To find the biaxial strain in the (0001) plane at which ScGaCu2O4 (P-3m1) had a minimum direct gap of 1.58 eV, within 0.03 eV, a series of PBE calculations was run in the unnamed code. Only the settings -3, -1.5, 0, +1.5 and +3 % were available for the runs.

A first run was made at 0 % and gave 1.37 eV. The value lay below the target, but one run did not indicate the direction of change. A second run at -1.5 % gave 1.50 eV. Drawing a straight line through the last two results placed the target near -2.4 %. The closest setting available was -3 %, and it gave 1.60 eV. This met the target within the tolerance, which concluded the search.